Among 11 crystals of space group R3m, one is sought whose formation energy equals -3.64 eV/atom within 0.10 eV/atom. The candidates are calculated one after the other with r2SCAN in VASP 6.6.1.

Already known for all candidates is the mean atomic mass, listed in the table below.

```
candidate	mean atomic mass (u)
ZrHf2GeO8	54
Al2In2AsP3	56
BaSrZr2O6	50
ZnCd3SeS3	72
InAgSn	114
Al2In3Sb2As3	87
Hf2WSiO8	58
Zn3CdSeS3	60
NaYBr2Cl2	57
TiTa2Co9	78
B2SbAs	55
```

Among crystals of space group R3m, a higher mean atomic mass has in earlier results mostly gone with a higher formation energy, and the search is guided accordingly. The search begins with Al2In2AsP3. Its formation energy is calculated to be -0.51 eV/atom. Since the value is too high, a candidate with a lower mean atomic mass is chosen, namely BaSrZr2O6 (50 u). The calculation gives -3.62 eV/atom. As this agrees with the target value of -3.64 eV/atom within the tolerance, this crystal is the one sought.